Which of 11 crystals of space group P4/mmm that contain iron has a maximum atomic spin moment of 2.220 μB, within 0.050 μB? To answer this, I calculated the maximum atomic spin moment of one candidate after another with PBE in Quantum ESPRESSO. For reference, the candidates and their mean nearest-neighbour distance, known from earlier calculations, are:

| candidate | mean nearest-neighbour distance (Å) |
|---|---|
| Fe3Co2Ni | 2.458 |
| FePd | 2.691 |
| FePt | 2.694 |
| GaFe2NiN | 2.051 |
| MnFe3 | 2.444 |
| La3Al2FeO9 | 2.066 |
| Fe2Ni5Cu3 | 2.450 |
| FeCo2SnB | 2.099 |
| Fe2Ni2N | 2.037 |
| Fe4Co3Ni | 2.460 |
| FeNi | 2.517 |

In earlier results for crystals of space group P4/mmm that contain iron, the ones whose mean nearest-neighbour distance is larger mostly have a maximum atomic spin moment that is larger. This trend, which I apply only within crystals of space group P4/mmm that contain iron, guided the choice.

The maximum atomic spin moment of Fe4Co3Ni, the first candidate, is 2.818 μB. To bring the result down, I turned to FeCo2SnB, which has a smaller mean nearest-neighbour distance of 2.099 Å. Its result is 1.038 μB. Because this is too low, I picked Fe2Ni5Cu3 next, with a larger mean nearest-neighbour distance (2.450 Å). The calculation yields 2.898 μB. Since the result exceeds the target, the next candidate has a smaller mean nearest-neighbour distance. I took MnFe3 (2.444 Å) and obtained 2.229 μB. With this result, the crystal meets the target value 2.220 μB, and no further candidates were needed.